## Strain normal to the plane of InAlN2 (P3m1) as a function of biaxial strain in the (0001) plane: locating a target value

This section determines, by LDA calculations in VASP 6.6.1, the biaxial strain in the (0001) plane that brings the strain normal to the plane of InAlN2 (P3m1) to −1.0 % with a tolerance of 0.1 %. Runs may be carried out at -1.5, -0.75, +0.75 and +1.5 %, and at no other settings.

The first run, at −0.75 %, gives 0.4 %.

The value so far is too high. Since a crystal that is stretched in a plane usually gets thinner across it, the next setting lies on the side this indicates, and +1.5 % gives −0.9 %. This run, at +1.5 %, gives −0.9 %, which is close enough to −1.0 %. The search took two runs.